**Screening of crystals that contain gallium for a chosen band gap**

This section looks among 11 crystals that contain gallium for one whose band gap lies within 0.09 eV of 0.51 eV. Each candidate was calculated in turn with PBE in CP2K 2026.2. The candidates and their known mean atomic masses are as follows.

\begin{tabular}{lrr}
\hline
candidate & structure & mean atomic mass (u) \\
\hline
Al3Ga3As4P2 & P-4m2 & 54.31 \\
Ga4InN5 & R3m & 46.37 \\
Ga2FeAg & Amm2 & 75.79 \\
Al3Ga2InP6 & P31m & 43.42 \\
Ga4SiO8 & C2/m & 33.46 \\
GaSi & zinc blende & 48.90 \\
GaAlN2 & R3m & 31.18 \\
GaAuGeSe4 & I-4 & 93.60 \\
GaGeBiS4 & I-4m2 & 68.51 \\
AlGa2BP4 & Pm & 37.64 \\
LuGa2Pd & Cmmm & 105.21 \\
\hline
\end{tabular}

For crystals that contain gallium, earlier results indicate that the band gap is mostly smaller where the mean atomic mass is higher. I chose the candidates accordingly.

A first calculation for AlGa2BP4 gave 0.79 eV. The value was too high. Ga4InN5 has a higher mean atomic mass (46.37 u) and gave 0.53 eV. That places the crystal within the tolerance, and the search among the candidates ended there.